# The density of crystals of space group Amm2 that contain phosphorus: locating a target value

Which crystal has a density of 4.08 g/cm³, within 0.10 g/cm³? There are 14 crystals of space group Amm2 that contain phosphorus to choose from. We calculate the density for one at a time, with PBEsol in VASP 6.6.1.

The mean atomic mass of each candidate is already known. It is listed below.

| candidate | mean atomic mass (u) |
|---|---|
| Ga4Sb3P | 84.4 |
| ScBP2 | 29.4 |
| Mg5ZnBiAsP2 | 53.3 |
| Ga4AsP3 | 55.8 |
| Al2Ga2As3P | 56.1 |
| Ag5PS4I2 | 79.4 |
| AlGaIn2AsP3 | 61.8 |
| In4AsP3 | 78.4 |
| Ta3P2C | 102.8 |
| ZnSn5BiAsP2 | 100.5 |
| AlGa3AsP3 | 50.5 |
| GaIn3P4 | 67.3 |
| GaIn3Sb3P | 101.3 |
| GaInP2 | 61.6 |

To choose, we look at earlier results for crystals of space group Amm2 that contain phosphorus. There, a higher density mostly goes with a higher mean atomic mass. For Ta3P2C, the first candidate, we get 11.02 g/cm³. The value exceeds the target. Next is AlGa3AsP3, with a lower mean atomic mass, namely 50.5 u. The calculation gives 4.03 g/cm³. This crystal meets the target of 4.08 g/cm³. We stop after two runs.